Which of 14 crystals of space group C2/m that contain oxygen has a longitudinal speed of sound of 8.612 km/s, within 0.100 km/s? The longitudinal speed of sound is calculated with PBEsol in the unnamed code, one candidate at a time.

The mean atomic mass of each candidate is known in advance, as the table shows:

```
candidate   mean atomic mass (u)
AlGa2Au3O6                  71.1
NaBiO3                      56.0
TiO2                        26.6
Ba3MoO6                     60.4
SrTaNO2                     62.9
Sr2Sb2S3O2                  60.8
In2Ag3BiO6                  71.5
SrCa4O5                     32.8
AlGa2Ag3O6                  48.8
AlGa2Cu3O6                  37.8
Sr4MnCuO6                   47.1
Ca2TiMn2O8                  28.1
ScIn2Cu3O6                  46.8
TaAlO4                      45.3
```

In earlier results for crystals of space group C2/m that contain oxygen, those with a higher mean atomic mass mostly had a lower longitudinal speed of sound. This rule shapes which candidate comes next.

We start with Sr2Sb2S3O2. The calculation gives 4.219 km/s. The result falls short. We turn to a crystal with a lower mean atomic mass: TiO2, at 26.6 u. Its result is 8.654 km/s. The result falls within the tolerance. This is the crystal the search set out to find.